The volume per atom of TiN (rock salt) should come to 9.453 Å³, within 0.020 Å³. The question is which biaxial strain in the (001) plane achieves this. Runs with PBEsol in Quantum ESPRESSO are used to find out. Settings are fixed in advance. They are -1, 0, +1 and +2 %, and runs are possible at these only.

The opening run uses 0 %. It yields 9.292 Å³.

The value so far is too low. It is known that stretching a crystal usually gives it more volume. The next setting is therefore +2 %. It gives 9.585 Å³.

A linear estimate from the last two runs points to about +1.1 %. The closest setting that can be used is +1 %. The result there is 9.439 Å³.

The result meets the target of 9.453 Å³ within the tolerance. The search stops after three runs.

The table lists all runs described above. They appear in the order they were made.

| strain (%) | volume per atom (Å³) |
|---|---|
| 0 | 9.292 |
| 2 | 9.585 |
| 1 | 9.439 |